Our aim was to identify, among 12 films with (111) faces, a crystal with an electron affinity of 4.1 eV to within 0.1 eV. Each candidate's electron affinity was calculated in turn with r2SCAN in VASP 6.6.1.

For each of the candidates, the band gap is available from previous calculations, as shown below.

| candidate | crystal structure | film | band gap (eV) |
|---|---|---|---|
| Na2PtH6(111) | Fm-3m | 12.5 Å | 4.2 |
| Mg3P2(111) | Pn-3m | 3.5 Å | 1.7 |
| Si3F(111) | – | 9 Å, H-capped, F at the surface | 1.1 |
| Cs2ZrI6(111) | Fm-3m | 20.0 Å | 2.2 |
| Ba2Si(111) | antifluorite | 18.5 Å | 0.3 |
| Cs2TeI6(111) | Fm-3m | 6.7 Å | 2.0 |
| Cs2PtI6(111) | Fm-3m | 13.0 Å | 1.0 |
| Rb2SnBr6(111) | Fm-3m | 18.4 Å | 1.8 |
| K2Te(111) | antifluorite | 19.0 Å | 2.5 |
| Na2S(111) | antifluorite | 3.8 Å | 2.9 |
| Cs2TeCl6(111) | Fm-3m | 12.0 Å | 3.0 |
| Li2O(111) | antifluorite | 10.5 Å | 3.4 |

Earlier results for films with (111) faces show that those with a larger band gap mostly have a smaller electron affinity, and this was used to guide the choice of candidates.

The first candidate was Na2S(111), whose electron affinity came out as 1.3 eV.

As that fell short of the target, Cs2PtI6(111) followed, a crystal with a smaller band gap (1.0 eV), and it gave 4.7 eV.

A straight line through the last two results puts the target at a band gap of about 1.3 eV. Of the remaining candidates, Si3F(111) comes nearest with 1.1 eV, and it gave 5.7 eV.

The calculation for Si3F(111) did not follow the rule of thumb and led away from the target, so the band gap cannot be the whole story. We pressed on with the remaining candidates. With the value above the target, we moved to Cs2ZrI6(111), whose band gap of 2.2 eV is larger, and found 3.7 eV.

The last two results, joined by a straight line, suggest a band gap of about 2.0 eV. The nearest remaining candidate is Cs2TeI6(111) (2.0 eV), for which we found 4.1 eV.

This is the crystal that was sought, so the search ended here after five runs.